The aim here is to find the biaxial strain in the (0001) plane at which TaSe2 (P6_3/mmc) has a volume per atom of 22.020 Å³, to within 0.040 Å³. The runs were done with PBE+D3(BJ) in the unnamed code. Calculations are available only at the following settings: -0.75, 0, +0.75 and +1.5 %.

Starting from 0 %, the first result is 21.473 Å³.
The value so far is too low. Since stretching a crystal usually gives it more volume, the next setting to try is +0.75 %, which gives 21.757 Å³.
From the last two runs, a linear estimate places the target at about +1.44 %. At +1.5 %, the closest available setting, the result is 22.012 Å³.
That meets the target within the tolerance, which ends the search after three runs.